# Search over strain along [100] under uniaxial stress for the target uniaxial stress of ZrHfN2 (P4/mmm)

At what strain along [100] under uniaxial stress does the uniaxial stress of ZrHfN2 (P4/mmm) reach −5.71 GPa, within 0.80 GPa? Calculations with r2SCAN in VASP were used to find out. Calculations are available only at the following settings: -2, -1, +1 and +2 %.

Starting from −2 %, the first result is −7.59 GPa. The value so far is too low. Since more stretching needs more tensile stress, the next setting to try is −1 %, which gives −3.64 GPa. No setting reaches the target within the tolerance. The target of −5.71 GPa lies between the results for −2 % and −1 %, which are neighbours, but neither is close enough. The nearer one is −2 %, with −7.59 GPa. A straight line between the two results would hit the target at about −1.5 %.